Finding the biaxial strain in the (0001) plane that gives AlBN2 (P3m1) a chosen band gap

The aim is to find the biaxial strain in the (0001) plane at which AlBN2 (P3m1) has a band gap of 3.897 eV, within 0.020 eV. The runs use PBE in SIESTA. Calculations are available only at -2.4, -1.6, -0.8 and 0 %.

The search starts at 0 %. This gives 4.281 eV. A result that is too high at an extreme setting leaves settings on one side only. The search therefore continued with -0.8 %. This run gave 4.164 eV. The last two runs define a straight line. It meets the target at about -2.63 %. The next run is at -2.4 %, the nearest setting. The result is 3.901 eV. The result lies within the tolerance. No further runs were needed.